Finding the pressure that gives CaLiAlAg (F-43m) a chosen minimum optical phonon frequency

This section looks for the pressure at which the minimum optical phonon frequency of CaLiAlAg (F-43m) comes to 150.80 cm⁻¹ (to within 2.00 cm⁻¹). The calculations use PBE in SIESTA 5.4.2. Calculations can be run only at the following settings: 0, 2.5, 5, 7.5 and 10 GPa.

A first calculation at 0 GPa yields 110.21 cm⁻¹.

With the first run already at an end of the range and its value too low, there was just one direction left to go. Moving that way to 5 GPa gave 138.47 cm⁻¹.

From the last two runs, a linear estimate places the target near 7.2 GPa. The run at 7.5 GPa, the nearest available, yields 151.80 cm⁻¹.

This is within the tolerance of the target, and the search is complete.